To find the share of Br replaced by Cl that gives Sr2IBr3 (P-6m2) a lattice parameter c of 12.017 Å (within 0.002 Å), I ran a series of PET-OMAD-S calculations in UPET. Runs can be set up at 0, 33.3, 66.7 and 100 %, but not at any setting other than these.

A first run at 0 % comes out at 12.029 Å. The first run used a setting at one end of the range, and its value came out too high. That leaves only the settings on one side, so the next run uses 33.3 %. It gives 12.024 Å. A linear estimate based on the last two runs suggests 80 %. The closest setting is 66.7 %, and the calculation there gives 12.018 Å. That counts as a match for the target, and the search is finished after three runs.